The thickness of a hydrogen-capped film with (001) faces at which Si (diamond) attains a prescribed electron affinity

Calculations with PBEsol in GPAW are used to find the thickness of a hydrogen-capped film with (001) faces at which the electron affinity of Si (diamond) matches 3.52 eV, with a tolerance of 0.02 eV. Runs were possible at 4.1, 6.8, 9.5 and 12.2 Å only, and the discussion below is confined to these settings.

The first calculation, at 12.2 Å, gives 3.96 eV. The value obtained at the extreme setting used first is too high. This leaves only the settings on one side to be examined, beginning with 6.8 Å, for which the calculation gives 3.68 eV. The value moved towards the target but did not reach it. A calculation further along, at 4.1 Å, gives 3.51 eV. With this result, the target of 3.52 eV is met within the tolerance, and the search concludes after three runs.

In summary, the complete sequence of runs is set out in the following table.

```
thickness (Å)  electron affinity (eV)
12.2                             3.96
6.8                              3.68
4.1                              3.51
```